# Finding the pressure that gives AlCdS2Cl (P2/m) a chosen lattice parameter b

What pressure gives AlCdS2Cl (P2/m) a lattice parameter b of 3.436 Å, within 0.003 Å? r2SCAN calculations in GPAW 26.7.0 provide the answer. Calculations are available only at 0, 1.5, 3 and 4.5 GPa.

A first run at 0 GPa yields 3.454 Å. So far the result is too high, and pressure usually shortens the lattice parameters. The search therefore continues with 3 GPa, giving 3.419 Å. The last two runs, joined by a straight line, point to about 1.5 GPa. At 1.5 GPa, the nearest available setting, the value is 3.435 Å. The result is within the tolerance, and no further run is needed.